### Finding a crystal with a set minimum direct gap among crystals that contain lithium

This search covers 12 crystals that contain lithium and looks for a minimum direct gap of 1.875 eV within 0.200 eV, using PBE0@PBE as implemented in GPAW for one candidate after another. Before these calculations, all structures had been relaxed with PBEsol. We have the mean atomic mass for all candidates in hand. Here it is.

```
candidate	structure	mean atomic mass (u)
Li4TeO5	P-1	23.54
SrLiAs	P-6m2	56.49
BaLiAs	P-6m2	73.06
Li5PS4Cl2	Amm2	22.07
LiNbO3	R-3c	29.57
CaLiAs	P-6m2	40.65
LiNbO3	Amm2	29.57
KLiTa2Se6	R3	88.18
LiTaO3	P6_322	47.18
BaLiTeF	P4/nmm	72.72
SrLi4Se2Cl2	P4/mmm	38.25
LiNbO3	P6_3	29.57
```

Among crystals that contain lithium, a higher mean atomic mass mostly goes with a smaller minimum direct gap, according to earlier results. This tells us where to look first.

The first candidate is LiTaO3. Its minimum direct gap comes out as 5.945 eV.

To bring the value down we choose a higher mean atomic mass: KLiTa2Se6 has 88.18 u and gives 1.428 eV.

Since we fell short, we look for a lower mean atomic mass. BaLiAs, at 73.06 u, gives 1.869 eV.

That is close enough to 1.875 eV, and this crystal is the one we were after.